The aim is to find the strain along [100] under uniaxial stress at which SiO2 (rutile) attains a lattice thermal conductivity at 300 K of 85.32 W/(m K) (tolerance 0.50 W/(m K)). Calculations with PBEsol in Quantum ESPRESSO are used to answer this. The runs were restricted to -3, -2, -1 and 0 %, and no other settings can be evaluated.

The search begins at 0 %, which gives 81.50 W/(m K).

An extreme setting was used for the first run, and the resulting value fell short of the target. The remaining settings all lie on one side of it. Of these, -1 % came next and gave 85.44 W/(m K).

The value is sufficiently close to the target of 85.32 W/(m K), and the search is complete after two runs.